Aim: find the pressure at which YNbCoAu (Amm2) has a density of 10.360 g/cm³, within 0.040 g/cm³. Calculations with PBEsol in CP2K. Runs can be set up at 0, 3, 6 and 12 GPa. Intermediate settings are not possible.

The first calculation, at 0 GPa, yields 9.934 g/cm³. The value is too low. Pressure raises the density, so the search moves to 3 GPa, which gives 10.165 g/cm³. A linear estimate gives about 5.5 GPa. Run at 6 GPa, nearest possible: 10.372 g/cm³. The target was 10.360 g/cm³, and this result is within tolerance. Done.